The task is to find, among 8 crystals of space group Imm2, a crystal with a band gap of 0.613 eV. The tolerance is 0.050 eV. The calculations use r2SCAN in the unnamed plane-wave code, one candidate at a time. Earlier calculations give the formation energy of each candidate. The table lists them.

```
candidate    formation energy (eV/atom)
Mg2Zn2CdO5                       -2.004
Al2Ga2InAs5                      -0.500
Ga2InN3                          -0.431
GaIn2Sb2As                       -0.261
Ga3Sb2As                         -0.288
Cd4HgTe4Se                       -0.511
AlIn6BP6N2                       -0.228
CoNiIrSi6                        -0.457
```

For crystals of space group Imm2, earlier results link formation energy and band gap. When the formation energy is higher, the band gap is mostly smaller. This guides the search.

The search begins with Ga3Sb2As, which gives 0.332 eV.

Since the result is too low, the next candidate has a lower formation energy. It is Cd4HgTe4Se, whose formation energy is -0.511 eV/atom. The calculation gives 0.624 eV.

This value is close enough to 0.613 eV. The search is complete after two runs.